Here the task is to find which share of Hg replaced by Zn gives CdHg3S4 (P-43m) a maximum zone-centre vibration frequency of 307.13 cm⁻¹, within 2.00 cm⁻¹, and PBE calculations in VASP do the work. We're limited here, because the only settings available for a run are 0, 33.3, 66.7 and 100 %.

We start at 0 %, which gives 262.16 cm⁻¹. An extreme setting was tried first, and its value is too low. The search therefore moves to the remaining side, starting with 66.7 %, which yields 288.88 cm⁻¹.

The step was in the right direction but too small. At 100 %, further on, we get 306.11 cm⁻¹. That is within the tolerance of the target, so the search stops here.